Biaxial strain in the (11-20) plane as a control on the in-plane stress of Mg4Ta2O9 (P-3c1)

Calculations with PBEsol in VASP 6.6.1 are used to determine the biaxial strain in the (11-20) plane at which Mg4Ta2O9 (P-3c1) has an in-plane stress of 3.338 GPa, to within 0.700 GPa. No settings other than -2.4, -1.2, +1.2 and +2.4 % were considered in the runs.

A first calculation at -1.2 % gives a value of -3.626 GPa. The current value is too low, and the physics offers a clear guide here: more stretching needs more tensile stress. Following this, the search turns to +2.4 %, where the value is 6.415 GPa.

Fitting a straight line to the last two results gives an estimate of about +1.3 %. The nearest available choice is +1.2 %, where the calculation returns 3.345 GPa. This meets the target of 3.338 GPa within the tolerance, which concludes the search after three runs.

For reference, all of these runs are collected in the following table in the order they were made.

| strain (%) | in-plane stress (GPa) |
|---|---|
| -1.2 | -3.626 |
| 2.4 | 6.415 |
| 1.2 | 3.345 |